AlGa3AsP3 (R3m) and thickness of a film with (11-20) faces: a step-by-step search for a wanted ionisation energy

Our question is at what thickness of a film with (11-20) faces the ionisation energy of AlGa3AsP3 (R3m) reaches 5.35 eV, allowing a tolerance of 0.01 eV. To answer it, we run calculations with PBEsol in VASP 6.6.1. Only 3.9, 5.8, 7.8 and 9.7 Å are available as settings for the runs, and any answer must be chosen from among them.

The first run is made at 5.8 Å and gives a value of 5.38 eV.

That lies above the target, and one run alone cannot tell us the direction. A second run at 3.9 Å gives 5.60 eV.

The direction of the last step was wrong, so we switch to the other side with a run at 7.8 Å. This yields 5.35 eV.

That result is close enough to the target, 5.35 eV, and the search ends after three runs.